Here are 8 crystals that contain titanium. We want one whose formation energy comes to -0.4873 eV/atom, within 0.0600 eV/atom. Candidates are calculated one after another with PBE in VASP 6.6.1. Earlier calculations already give the volume per atom of each candidate. The table below lists them.

```
candidate,volume per atom (Å³)
Y4Ti2MnCuO12 (P-1),11.7
Ti2SnPb3O9 (P-3m1),13.1
HfTiC2 (Pmmn),11.4
Ti3Ta3Si2B (P-62m),15.2
Ti2CoCu3W2 (I4mm),14.0
ZrTi2TaSi8 (C222),14.9
Ti3Nb3Al2C4 (P3m1),13.1
TiSnSe4 (I-4m2),28.8
```

For crystals that contain titanium, the volume per atom and the formation energy tend to rise together. Earlier results show that a larger volume per atom mostly means a higher formation energy. The search follows that hint. First up is Y4Ti2MnCuO12, with a result of -2.9485 eV/atom. This is below the target. A candidate with a larger volume per atom should help, and TiSnSe4 has one, at 28.8 Å³. Its result is -0.5129 eV/atom. This crystal matches -0.4873 eV/atom closely enough. The search is over.